**Selecting among crystals that contain rhodium by mean nearest-neighbour distance**

We look among 10 crystals that contain rhodium for one with a mean nearest-neighbour distance of 2.542 Å, to within 0.020 Å. Each candidate is calculated separately with LDA in GPAW. We already have the mean atomic mass for all candidates, as listed here.

| candidate | mean atomic mass (u) |
|---|---|
| LuRh3B (Pm-3m) | 98.90 |
| BaRh2Ge2 (I4/mmm) | 97.68 |
| ScRhSe (half-Heusler) | 75.61 |
| GaRh (CsCl type) | 86.32 |
| RhSn (P2_13) | 110.81 |
| Li2GaRh (F-43m) | 46.63 |
| RhO2 (fluorite) | 44.97 |
| Mg4Au3Rh (Im-3m) | 98.88 |
| NbAg2Rh (P4/mmm) | 102.89 |
| TiRhSb (half-Heusler) | 90.85 |

Among crystals that contain rhodium, a higher mean atomic mass has mostly gone with a larger mean nearest-neighbour distance in earlier results, and this guides which candidate to try next. The calculation for BaRh2Ge2, our first candidate, returns 2.606 Å. That is above the target, so the next candidate should have a lower mean atomic mass: TiRhSb, whose mean atomic mass is 90.85 u. It gives 2.608 Å. The result for TiRhSb moved away from the target, against the rule of thumb, so mean atomic mass is not all that counts. The search continues. To bring the value down toward the target, we try a lower mean atomic mass. GaRh, at 86.32 u, gives 2.578 Å. A straight line through the last two results suggests a mean atomic mass near 80.88 u. ScRhSe, at 75.61 u, is the nearest remaining candidate and yields 2.582 Å. With ScRhSe, the value moved further from the target, which the rule of thumb did not predict. Mean atomic mass alone is not enough, so we keep searching. Since the value is too high, the next choice is Li2GaRh, whose mean atomic mass of 46.63 u is lower. It yields 2.540 Å. This crystal falls within the tolerance of the target, so the search ends with it.